I want the biaxial strain in the (001) plane at which the band gap of Ge2TeSe (Pmc2_1) reaches 1.283 eV, within 0.020 eV. I calculate it with GLLB-SC in GPAW. The structures were relaxed beforehand with rVV10. Only -1.2, 0, +1.2 and +2.4 % can be computed, so I stay with those.

At 0 % the result is 1.063 eV. Too low, direction unknown. I try +2.4 % and get 1.295 eV. This is close enough to 1.283 eV. The search ends after two runs.